Screen of point defects in crystals that contain tantalum by defect formation energy

The target is a defect formation energy of 6.0 eV, with a tolerance of 0.3 eV, among 13 point defects in crystals that contain tantalum. Each candidate is calculated in turn with PBEsol in VASP. From earlier calculations, the candidates have the following values of the outward shift of the neighbours.

| candidate | crystal structure | defect | mean outward shift of neighbours (Å) |
|---|---|---|---|
| TaWMoN3 | R3 | Mo vacancy, cell of 23 atoms | 0.061 |
| TaNb5C6 | P-6 | Nb vacancy (site 2 of 4), cell of 35 atoms | 0.418 |
| Ti2TaNbRu4 | R-3m | Ti-on-Nb antisite, cell of 32 atoms | -0.028 |
| TaNbN2 | P-6m2 | Nb vacancy, cell of 35 atoms | 0.104 |
| TaNb3N4 | Cm | Nb vacancy (site 2 of 3), cell of 23 atoms | 0.133 |
| Ta6O | C2/m | O vacancy, cell of 27 atoms | -0.069 |
| HfTaNb2N4 | P3m1 | Nb vacancy (site 2 of 2), cell of 31 atoms | 0.057 |
| Ta2NbN3 | P-6 | Ta vacancy (6-fold site), cell of 35 atoms | 0.069 |
| Ta2VC3 | I4/mmm | C vacancy (next to 5 Ta and 1 V), cell of 29 atoms | 0.074 |
| TiTaCN | R3m | C vacancy, cell of 27 atoms | 0.110 |
| TiTaAl12Mo2 | I4/mmm | Ta-on-Mo antisite, cell of 32 atoms | 0.009 |
| TiTaSi4 | F222 | Ta vacancy, cell of 35 atoms | -0.075 |
| TaNb2CN2 | P3m1 | Ta vacancy, cell of 23 atoms | 0.112 |

Within point defects in crystals that contain tantalum, earlier results point to a higher defect formation energy for those with a larger outward shift of the neighbours, in most cases. This serves as a guide in the search.

A first calculation for the Nb vacancy in HfTaNb2N4 yields a defect formation energy of 3.0 eV. With the result too low, the Nb vacancy in TaNb3N4 follows, having a larger outward shift of the neighbours of 0.133 Å. It gives 3.6 eV. The result falls short of the target. Moving to a larger outward shift of the neighbours, the next candidate is the Nb vacancy in TaNb5C6 (0.418 Å), which gives 6.6 eV. Outcome of the search: no match. From the guiding rule and the results so far, the outward shift of the neighbours sought is between 0.133 Å and 0.418 Å. Among the candidates that remain untried, none has a value in this range. Of all the computed crystals, the Nb vacancy in TaNb5C6 came closest, at 6.6 eV.